Question: which of 10 scandium vacancies has a defect formation energy of 4.81 eV, within 0.20 eV? Defect formation energy was calculated one candidate at a time with PET-OMat-S in UPET.

For reference, here is the outward shift of the neighbours of every candidate, taken from earlier calculations:

```
candidate  crystal structure                                                                                defect  mean outward shift of neighbours (Å)
Sc4AlN5                 C2/m                                            Sc vacancy (site 1 of 2), cell of 29 atoms                                 0.128
Y3Sc2InN6               P2/m                                                          Sc vacancy, cell of 23 atoms                                 0.200
Sc5InN6                 P2/m                                            Sc vacancy (site 2 of 3), cell of 23 atoms                                 0.124
ScAs               rock salt                                                          Sc vacancy, cell of 31 atoms                                -0.007
YSc2InN4               I-4m2  Sc vacancy (site 1 of 2), −0.75% biaxial strain in the (001) plane, cell of 39 atoms                                 0.204
Sc8N5                   R-3m                                            Sc vacancy (site 1 of 4), cell of 51 atoms                                 0.132
ScAsSe                I4/mmm                                                          Sc vacancy, cell of 29 atoms                                 0.018
LiSc2Co              Heusler                                                          Sc vacancy, cell of 31 atoms                                -0.436
Sc2GaN3                 P3m1                                            Sc vacancy (site 2 of 4), cell of 35 atoms                                 0.318
Sc5PN4                  R-3m                                            Sc vacancy (site 2 of 3), cell of 29 atoms                                 0.162
```

Among scandium vacancies, a larger outward shift of the neighbours has mostly gone with a higher defect formation energy in earlier results, so the search uses that. I started with the Sc vacancy in Sc4AlN5. Result: 8.86 eV. Above target, so the next candidate has a smaller outward shift of the neighbours: the Sc vacancy in ScAs at -0.007 Å. It gives 4.98 eV. That is close enough to 4.81 eV to be within the tolerance, so this crystal is the one sought.